The question here is which pressure gives ZrMoSiGe (Pmmm) a Fermi velocity of 5.31 ×10⁵ m/s, within 0.02 ×10⁵ m/s. I calculated it with LDA in FLEUR. Before these calculations, the structures had been relaxed with r2SCAN. Runs are possible at 0, 3, 6 and 12 GPa and at no other settings.

The first run, at 3 GPa, gives 5.41 ×10⁵ m/s. That is too high, and one run does not show which way to go, so I tried 12 GPa. It gives 5.61 ×10⁵ m/s. A straight line through the last two runs reaches the target at about −1.5 GPa. The nearest setting available is 0 GPa, which gives 5.31 ×10⁵ m/s. This meets the target of 5.31 ×10⁵ m/s within the tolerance, and I stopped after three runs.